At which biaxial strain in the (0001) plane does the basal-plane lattice thermal conductivity at 300 K of AlInO3 (R3m) reach 32.33 W/(m K), within 0.30 W/(m K)? Calculations with PET-OMAD-S+D3(BJ) in UPET 0.3.1 answer this. The available settings are limited to -1.5, -1, -0.5 and 0 %.

The search starts at -1 %, with a result of 35.98 W/(m K).

Too high, with no direction known from one run. A second run at 0 % yields 32.40 W/(m K). This is within the tolerance. The search is complete after two runs.